## Finding the strain along [1-100] under uniaxial stress that gives SrGa2 (P6/mmm) a chosen mean nearest-neighbour distance

At which strain along [1-100] under uniaxial stress does the mean nearest-neighbour distance of SrGa2 (P6/mmm) come to 2.7964 Å, within 0.0009 Å? This is answered with calculations using PET-OMAD-S in UPET. At settings other than -0.8, 0, +0.8 and +1.6 %, no runs could be done.

The first run, at 0 %, gives 2.7910 Å. Up to this point the value was too low. It is known that stretching a crystal usually moves its atoms apart, so the search moved to +1.6 % and obtained 2.7963 Å. This meets the target within the tolerance, which ended the search.